For LiGaO2 (P4/mmm), at which share of Ga replaced by Al does the band gap come to 4.08 eV within 0.10 eV? This is settled by PBEsol calculations in Quantum ESPRESSO. Only 0, 33.3, 66.7 and 100 % are on offer as run settings.

We begin at 66.7 %, which gives 2.79 eV. The result falls short of the target, but one run alone says nothing about the direction, so 0 % is tried next and gives 1.12 eV. The change was in the wrong direction, so 100 %, on the opposite side, is tried next. It gives 4.03 eV. Inside the tolerance, so no further runs are needed. Three runs in all.